Crystals of space group P3m1 screened for a target minimum optical phonon frequency

Which of 11 crystals of space group P3m1 has a minimum optical phonon frequency of 33 cm⁻¹, within 2 cm⁻¹? To answer this, the minimum optical phonon frequency is calculated with vdW-DF-C09 in SIESTA for one candidate after another.

Earlier calculations give the mean nearest-neighbour distance of each candidate, as listed below.

```json
[
  {"candidate": "Ge3C", "mean nearest-neighbour distance (Å)": 2.1450},
  {"candidate": "Si3Sn", "mean nearest-neighbour distance (Å)": 2.4354},
  {"candidate": "MgCdTe2", "mean nearest-neighbour distance (Å)": 2.8071},
  {"candidate": "MgZn2SeS2", "mean nearest-neighbour distance (Å)": 2.3954},
  {"candidate": "Si3Pb", "mean nearest-neighbour distance (Å)": 2.4515},
  {"candidate": "InBN2", "mean nearest-neighbour distance (Å)": 1.7167},
  {"candidate": "PtSnSeS3", "mean nearest-neighbour distance (Å)": 2.5285},
  {"candidate": "MgCdS2", "mean nearest-neighbour distance (Å)": 2.4842},
  {"candidate": "Pb2TeSe", "mean nearest-neighbour distance (Å)": 3.0655},
  {"candidate": "Zn2TeSe", "mean nearest-neighbour distance (Å)": 2.4945},
  {"candidate": "InBSbN", "mean nearest-neighbour distance (Å)": 1.9122}
]
```

In earlier results for crystals of space group P3m1, the mean nearest-neighbour distance and the minimum optical phonon frequency mostly move in opposite directions, so that a larger mean nearest-neighbour distance tends to mean a lower minimum optical phonon frequency. The candidates are picked with this in mind.

The search begins with Si3Sn. Its minimum optical phonon frequency is 61 cm⁻¹. This is too high, so the next candidate has a larger mean nearest-neighbour distance: PtSnSeS3, whose mean nearest-neighbour distance is 2.5285 Å. It gives 32 cm⁻¹. This is the crystal the search was looking for.